The question here is at which share of B replaced by C the density of Ta2B (I4/mcm) reaches 15.44 g/cm³, to within 0.04 g/cm³. We answer it with MACE-MPA-0 calculations in MACE. The available settings are 0, 25, 50, 75 and 100 %. Any answer therefore has to be one of these values.

At 75 %, the starting point, the calculation yields 15.66 g/cm³. The value is too high so far. Since one result says nothing about the direction, we try a second setting, 100 %, and obtain 15.90 g/cm³.

From a linear estimate based on the last two runs, about 52 % should reach the target. The closest setting available is 50 %, giving 15.46 g/cm³. The value is within the tolerance, which completes the search after three runs.

The table below lists every run described above, in the order in which it was made.

| share replaced (%) | density (g/cm³) |
|---|---|
| 75 | 15.66 |
| 100 | 15.90 |
| 50 | 15.46 |